The aim is to find, among 13 crystals that contain nitrogen, one with an effective hole mass of 1.5 mₑ within 0.1 mₑ. Candidates are calculated one after the other with PBE in VASP 6.6.1. The following table gives each candidate with its minimum direct gap, taken from earlier calculations.

```
candidate	structure	minimum direct gap (eV)
RbNbN2	R-3m	1.3
NaCNO	R3m	4.6
YScBN3	Pm	1.0
Sc3Al4GaN8	R-3m	1.3
Si2GeSn3N8	C2	1.0
Al3In2B3N8	Pm	0.8
YAlGa4N6	Cm	2.1
HfSiN2O	P2_1	3.7
Y5GaN6	P-6m2	0.9
Al8P7N	R3m	0.8
AlGa5N6	P31m	2.1
CaZn2N2	P-3m1	0.6
YAlInN3	Imm2	1.2
```

The choice is guided by earlier results for crystals that contain nitrogen, in which a larger minimum direct gap mostly coincides with a larger effective hole mass.

For the first candidate, YAlInN3, the effective hole mass comes out as 0.4 mₑ.

The result falls short of the target. The next candidate therefore has a larger minimum direct gap: YAlGa4N6 (2.1 eV), which gives 1.5 mₑ.

This result lies within the tolerance, so this crystal is the one looked for.